For Zn3Ge3P4F4 (Imm2), the pressure is varied until the density is within 0.050 g/cm³ of 4.015 g/cm³. The runs use PBE in GPAW 26.7.0. Results can be obtained for 0, 1.5, 3 and 6 GPa, and for no setting in between or beyond.

The initial run is at 3 GPa. It gives 4.208 g/cm³.

The next run uses 0 GPa and gives 3.781 g/cm³. It was chosen because the value so far is too high and pressure raises the density.

A linear estimate based on the last two runs gives roughly 1.6 GPa. The next run uses 1.5 GPa, nearest to that, and yields 3.981 g/cm³.

This meets the target within the tolerance. The search ends after three runs.